Which of 12 crystals of space group R3 reaches a transverse speed of sound of 2.86 km/s, within 0.09 km/s? We answer by computing candidates in turn with PET-MAD-S 1.6 in UPET 0.3.1. Earlier calculations give the mean nearest-neighbour distance of each candidate, as listed below.

| candidate | mean nearest-neighbour distance (Å) |
|---|---|
| Ta3V3GaGe | 2.5414 |
| Ag3SBr | 2.5841 |
| Mg2VBO6 | 1.6437 |
| Ag3SCl | 2.5445 |
| Mg3Zn3Se2S4 | 2.3878 |
| Pd4Bi4TeSe3 | 2.7073 |
| Al3Pd4Pb | 2.5791 |
| K6NbPSe8 | 2.6785 |
| Hf3Si3N8 | 1.7981 |
| HfCd2GeO6 | 1.9902 |
| SiGe | 2.4055 |
| Ag3SI | 2.6420 |

Previous results on crystals of space group R3 indicate that the transverse speed of sound is mostly lower where the mean nearest-neighbour distance is larger. The search relies on this trend.

1. The first candidate is Pd4Bi4TeSe3. Its transverse speed of sound comes out as 1.69 km/s.
2. The value lies below the target, so we move to a smaller mean nearest-neighbour distance. Mg3Zn3Se2S4 has 2.3878 Å and gives 2.63 km/s.
3. This falls short of the target. The next candidate has a smaller mean nearest-neighbour distance. We choose Hf3Si3N8, with 1.7981 Å, which yields 3.28 km/s.
4. The value lies above the target, so we move to a larger mean nearest-neighbour distance. HfCd2GeO6 has 1.9902 Å and gives 2.66 km/s.

A total of four runs did not yield the wanted crystal. The search rule, together with these results, points to a mean nearest-neighbour distance between 1.7981 Å and 1.9902 Å. None of the untried candidates has a mean nearest-neighbour distance within these bounds. The result closest to the target was that of HfCd2GeO6, at 2.66 km/s.